The task is to find, among 14 crystals of space group C2/m, a crystal with a formation energy of -2.10 eV/atom, give or take 0.10 eV/atom. Calculations with PBEsol, carried out in VASP, are made for one candidate after another. The table below lists, for each candidate, the mean nearest-neighbour distance obtained in earlier calculations.

| candidate | mean nearest-neighbour distance (Å) |
|---|---|
| FeCoSi4 | 2.301 |
| La5YTa2O14 | 2.143 |
| In3Cu5O4 | 1.978 |
| ZrSiO4 | 1.755 |
| BaZrAl8 | 2.699 |
| Sc2GaCu3O6 | 1.887 |
| Ga4SnO8 | 1.892 |
| Ag2Sb8O21 | 2.025 |
| YAlGa2N4 | 2.067 |
| Hf2Al2O7 | 1.814 |
| Al3Rh2Ir | 2.569 |
| Sn5Se3S2 | 2.903 |
| Rh3Te4 | 2.630 |
| Cd2GeSn2O8 | 1.998 |

Earlier results for crystals of space group C2/m show that those with a larger mean nearest-neighbour distance mostly have a higher formation energy as well. This trend guides the choice of which candidate to try next.

Our first calculation is for FeCoSi4, and it returns a formation energy of -0.48 eV/atom. Because the last value is too high, the next candidate should have a smaller mean nearest-neighbour distance. ZrSiO4, at 1.755 Å, is chosen and yields -3.07 eV/atom. If the last two results are joined by a straight line, the target falls at a mean nearest-neighbour distance of about 1.959 Å. The nearest candidate still available is In3Cu5O4, at 1.978 Å, with a result of -0.43 eV/atom. A linear estimate from the last two results places the target at a mean nearest-neighbour distance of roughly 1.837 Å. Among those left, Hf2Al2O7, with 1.814 Å, is nearest, and its result is -3.17 eV/atom. From the last two points, a straight line reaches the target at a mean nearest-neighbour distance of about 1.878 Å. We therefore calculate Sc2GaCu3O6, whose mean nearest-neighbour distance of 1.887 Å is closest, and obtain -2.07 eV/atom. This crystal is therefore the one the search was looking for.